### Finding the biaxial strain in the (001) plane that gives Ni2Pd2Si3Ge (Pm) a target volume per atom

At which biaxial strain in the (001) plane does the volume per atom of Ni2Pd2Si3Ge (Pm) come to 13.899 Å³, within 0.020 Å³? We answer this with calculations using AM05 in SIESTA 5.4.2. Runs are possible only at 0, +1, +2 and +3 %, and the search therefore stays within this set.

We start at 0 % and obtain 13.541 Å³. So far the value is too low. We know that stretching a crystal usually gives it more volume. The next run therefore uses +2 % and returns 13.770 Å³. The last two runs define a line that meets the target at roughly +3.1 %. We take the nearest setting, +3 %, and get 13.890 Å³. That meets the tolerance, so no further run is needed.

The table that follows gives the complete list of runs, ordered as we perform them.

| strain (%) | volume per atom (Å³) |
|---|---|
| 0 | 13.541 |
| 2 | 13.770 |
| 3 | 13.890 |